# Finding a match for a given maximum atomic spin moment in sheets that contain iron

Search among 9 sheets that contain iron for a maximum atomic spin moment of 2.26 μB, tolerance 0.05 μB. Method: PBE in FLEUR, one candidate per run. Before these calculations, the structures were relaxed with PBEsol. Density of states near the Fermi level for each candidate, known from earlier calculations:

| candidate | DOS within 0.2 eV of the Fermi level (states/eV per atom) |
|---|---|
| V2FeO6 | 0.653 |
| FeCoO4 | 0.557 |
| FeCl2 | 0.711 |
| FeNiBr4 | 0.658 |
| Fe2BiCl | 0.464 |
| FeBrCl | 0.760 |
| Zn2FeO6 | 0.535 |
| Mn2FeO6 | 0.543 |
| Fe2AsCl | 0.456 |

Earlier results on sheets that contain iron are used here. In that group, the maximum atomic spin moment is mostly larger where the density of states near the Fermi level is higher. First candidate: V2FeO6. Its maximum atomic spin moment is 3.06 μB. Above target. Next candidate: Zn2FeO6, whose density of states near the Fermi level is lower at 0.535 states/eV per atom. Result: 2.29 μB. The target was 2.26 μB. This crystal meets it, so the search stops.